The strain along [110] under uniaxial stress at which the density of GaIn3P4 (P-43m) reaches 4.743 g/cm³, within 0.004 g/cm³, was determined by calculations with PBEsol in VASP. No runs can be made at settings other than -3.6, -2.4, -1.2 and 0 %.

The first run, at 0 %, gave 4.659 g/cm³. Because the result so far was too low and stretching a crystal usually lowers its density, −2.4 % was chosen next. It gave 4.713 g/cm³. A straight line through the last two results gives about −3.7 % for the target. The nearest available setting is −3.6 %, which gave 4.741 g/cm³. With this result the target of 4.743 g/cm³ is reached within the tolerance, and the search was ended after three runs.